I search for the biaxial strain in the (001) plane at which the band gap of SnSiO4 (Cmmm) comes to 1.769 eV, accepting a deviation of 0.020 eV. Each run is a rev-vdW-DF2 calculation in CP2K 2026.2. The settings available to me are -1.5, -0.75, 0, +0.75 and +1.5 %, and nothing in between.

I start at +1.5 %, which gives 1.411 eV. Starting from the extreme setting gave a value that is too low, so I move inward to +0.75 %. The result is 1.520 eV. From the last two points, a straight line gives roughly −0.96 %. The closest setting I can use is −0.75 %, and it gives 1.761 eV. This is within the tolerance, so the search ends here after three runs.